Among 9 crystals of four elements, which one comes to a minimum direct gap of 2.94 eV, within 0.10 eV? To find out, HSE06@PBE calculations are run in GPAW 26.7.0, one crystal at a time. Structural relaxation was done first, with PBEsol, and the calculations here were run on the resulting structures. Each candidate's mean atomic mass is known beforehand:

| candidate | mean atomic mass (u) |
|---|---|
| Na2HfMoO6 (R3) | 42 |
| Al2Ga3InAs6 (P31m) | 69 |
| K2Na2Br2O (I4/mmm) | 43 |
| Mg4ZnCdAs4 (Pm) | 57 |
| Ga3InCd2O8 (R-3m) | 48 |
| CaHgAsI (Pmm2) | 111 |
| Nb2ZnCdSe7 (C2) | 83 |
| CaHf2SnO6 (P4/mmm) | 61 |
| NaAgB2S4 (I422) | 35 |

To choose among the candidates, we use what earlier results show for crystals of four elements: a higher mean atomic mass mostly comes with a smaller minimum direct gap.

The search begins with Nb2ZnCdSe7, whose minimum direct gap is 1.15 eV.

Below the target. Next is K2Na2Br2O, with a mean atomic mass of 43 u, which is lower. The calculation gives 2.68 eV.

Through the last two results a straight line suggests a mean atomic mass near 36 u. NaAgB2S4, at 35 u, is the nearest of the remaining candidates and gives 2.97 eV.

Since this lies within the tolerance, the search ends with this crystal.